**Screening crystals that contain phosphorus for a target estimated Vickers hardness**

This section follows a search through 11 crystals that contain phosphorus for an estimated Vickers hardness of 2.58 GPa, with a tolerance of 0.10 GPa, where each candidate was calculated in turn with SevenNet-0 in SevenNet 0.13.0. Previous calculations supply the formation energy for all candidates, listed in the table that follows.

| candidate | formation energy (eV/atom) |
|---|---|
| In4As3P (P3m1) | -0.2200 |
| GaIn3Sb2P2 (R3m) | -0.1536 |
| AlIn3Sb2P2 (Cm) | -0.1793 |
| Al7Sb2P5 (R3m) | -0.4601 |
| Al3GaIn2P6 (P31m) | -0.4574 |
| Ga4InSb4P (Cm) | -0.1503 |
| Al2In2BP5 (Cm) | -0.2834 |
| Al2Ga5Sb4P3 (R3m) | -0.2465 |
| GaInAsP (I2_12_12_1) | -0.2947 |
| AlIn2As2P (I-4m2) | -0.3184 |
| Al3BAs2P2 (Pm) | -0.3308 |

Since earlier results for crystals that contain phosphorus mostly pair a higher formation energy with a lower estimated Vickers hardness, candidates were chosen with this in mind.

The search begins with Al3GaIn2P6, which gives an estimated Vickers hardness of 4.86 GPa. The value is too high, which points to a crystal with a higher formation energy, and Al2Ga5Sb4P3, whose formation energy is -0.2465 eV/atom, yields 2.56 GPa. This is the crystal that was sought, and the search ends here.